Finding the pressure that gives In4SiO8 (C2/m) the minimum direct gap we want

Our goal here is a minimum direct gap of 3.37 eV for In4SiO8 (C2/m), within 0.02 eV. We vary the pressure and calculate each setting with HSE06 in VASP. The geometry comes from another method: we relax each crystal structure with r2SCAN before computing anything else. The runs are limited to 0, 4, 8, 12 and 16 GPa, and nothing in between.

We begin with 0 GPa, which gives 2.97 eV. Starting at an end of the range, we get a value that is too low. That leaves one direction to search in. 4 GPa comes next and gives 3.14 eV.

Fitting a straight line to the last two results, we land at roughly 9.4 GPa. The closest setting is 8 GPa, and there we get 3.19 eV. The value moves toward the target without reaching it. We step further to 16 GPa and get 3.37 eV. That is within the tolerance, so we stop here after four runs.